At what strain along [010] under uniaxial stress does the uniaxial stress of MnFeNi (Cm) reach −5.36 GPa, within 0.50 GPa? Calculations with PBE in VASP answer the question. The calculations could be run only at -1.5, -0.75, +0.75 and +1.5 %.

A first run at −0.75 % returns −2.59 GPa.

So far the value is too high. Physics tells us that more stretching needs more tensile stress. That points the search toward −1.5 %. The run there gives −5.29 GPa.

That is within the tolerance, so the search ends here.